Aim: among 9 films with (010) faces, find one with an electron affinity of 4.339 eV (tolerance 0.070 eV). Each candidate is calculated in turn with HSE06, using VASP. These calculations use geometries relaxed earlier with r2SCAN. Band gap for each candidate, from earlier calculations:

```
candidate        crystal structure    film  band gap (eV)
ScTaO4(010)                    P-1  10.2 Å          3.400
Sn2Te5(010)                   C2/m   8.6 Å          1.134
Sc2GeTe3Se(010)               Imm2   8.7 Å          0.919
In5AsP3N(010)                 Imm2   8.2 Å          0.982
FeAsSe(010)                 P2_1/c   8.7 Å          0.261
OsP2(010)                     Pnnm   8.8 Å          0.700
Al5SbAs2P2(010)               Imm2   4.0 Å          2.070
Ca2Ge(010)                    Pnma   9.6 Å          0.403
MgSc2GeO6(010)              P2_1/c  10.6 Å          4.633
```

For films with (010) faces, a larger band gap has mostly gone with a smaller electron affinity in earlier results. This guides the choice here.

Run 1: ScTaO4(010), with an electron affinity of 1.174 eV. That is below the target. Moved to a smaller band gap with FeAsSe(010), at 0.261 eV. Result: 4.386 eV. Match found: this is the crystal that was looked for. Search closed.